We look for the biaxial strain in the (0001) plane that brings the mean nearest-neighbour distance of Ta2Nb3N5 (P-6m2) to 2.252 Å, to within 0.001 Å, calculating with PET-OMat-S in UPET 0.3.1. The settings available for the runs were -0.8, 0, +0.8 and +1.6 %, and no others.

At 0 %, the first calculation gives 2.236 Å.

The value so far is too low. Since stretching a crystal usually moves its atoms apart, the next setting should lie on the side that corrects this, so we try +0.8 %, which gives 2.244 Å.

A linear estimate from the last two runs puts the target near +1.60 %, so we run at +1.6 %, the closest setting available, and get 2.252 Å.

Since the result now agrees with the target within the tolerance, no further runs are needed.